## Choosing the biaxial strain in the (001) plane that gives ZrSi2SnO8 (Immm) a target minimum direct gap

This search seeks the biaxial strain in the (001) plane for which the minimum direct gap of ZrSi2SnO8 (Immm) equals 3.36 eV within 0.05 eV. All runs are PBEsol calculations in VASP. Only the settings -4.5, -3, -1.5 and 0 % are available for calculation.

The search starts at 0 %, which gives 2.40 eV. At the starting setting, which lies at one end of the range, the value came out too low. All remaining candidates lie on one side of this setting. Of these, -1.5 % was run next. Its result is 2.73 eV. Drawing a straight line through the last two runs gives about -4.4 %. At -4.5 %, the nearest available setting, the result is 3.35 eV. This is within the tolerance. The search is complete.

The table below summarizes the runs described above in their original sequence.

```
strain (%)	minimum direct gap (eV)
0	2.40
-1.5	2.73
-4.5	3.35
```